In this example, the biaxial strain in the (0001) plane is sought at which the volume per atom of In2SeS (P-6m2) reaches 27.648 Å³, within 0.050 Å³. The question is answered by calculations with r2SCAN+D3(BJ) in VASP. For this question, the settings at which runs can be carried out are -1, 0, +1 and +2 %, and no others.

First, the calculation is run at 0 %, giving 28.047 Å³. The result obtained so far is too high. This can be corrected by using the fact that stretching a crystal usually gives it more volume. On that basis −1 % is chosen, giving 27.677 Å³. The target is therefore met within the tolerance, and the search ends here after two runs.